The question is which of 13 crystals of three elements has a minimum direct gap of 1.371 eV, within 0.070 eV. The minimum direct gap is calculated for one candidate at a time with LAK in VASP. Before these calculations, all structures had been relaxed with PBE+D3(BJ).

For all candidates the mean atomic mass is known in advance, as shown in the following table.

```
candidate         mean atomic mass (u)
WMoS4 (R3m)                       68.0
BiSbTe3 (R3m)                    142.7
Ga2TeSe (P-3m1)                   86.5
HfSnSe4 (P-3m1)                  102.2
MgSnO2 (P4mm)                     43.8
WTeSe (P6_3mc)                   130.1
WTeS (P-3m1)                     114.5
TaInCl8 (P2)                      57.9
MoSeS (P6_3mc)                    69.0
WMoS4 (Pmma)                      68.0
ZrPtSe4 (P2/m)                   100.4
Sb4Se5S (Pmn2_1)                  91.4
In2SeS (C2/m)                     85.2
```

For crystals of three elements, earlier results show that the minimum direct gap is mostly smaller where the mean atomic mass is higher, so the search follows that trend.

1. For the first candidate, Sb4Se5S, the calculated minimum direct gap is 1.178 eV.
2. As the result lies below the target, the search continues with In2SeS, where the mean atomic mass is lower at 85.2 u, and obtains 1.385 eV.

Since this meets the target value 1.371 eV, the search is finished.